Computational search for a given band gap in crystals of space group C2

Among 13 crystals of space group C2, one with a band gap of 4.2 eV, within 0.3 eV, is sought. The band gap is calculated for one candidate at a time at the HSE03 level with the unnamed plane-wave code. The geometries used here were obtained from an earlier relaxation with PBEsol.

For every candidate, the mean atomic mass is already available and is listed below.

| candidate | mean atomic mass (u) |
|---|---|
| NaCuH2S2 | 25.4 |
| Al3GaIn2As6 | 69.2 |
| LuScSi2O7 | 35.3 |
| AlGa3In2As6 | 76.3 |
| YScF6 | 31.0 |
| Ge3CO8 | 29.8 |
| NaCuH2Se2 | 41.1 |
| Si3Ge3N8 | 29.6 |
| Na8Ti3SnO12 | 26.6 |
| Sn3CO8 | 41.3 |
| NaCuH2O2 | 20.1 |
| Si3CO8 | 18.7 |
| Si3Ge5Sn2 | 68.5 |

For crystals of space group C2, it is known from earlier results that the band gap is mostly smaller where the mean atomic mass is higher. This relation is applied when candidates are chosen. Si3Ge5Sn2 is calculated first and gives 0.9 eV. The value falls short of the target, so a candidate with a lower mean atomic mass is chosen. For Sn3CO8 (41.3 u), 2.5 eV is obtained. Since this result is too low, a crystal with a lower mean atomic mass is selected next: Na8Ti3SnO12, with 26.6 u, which gives 4.4 eV. This crystal is therefore the one sought, and the search was ended after three runs.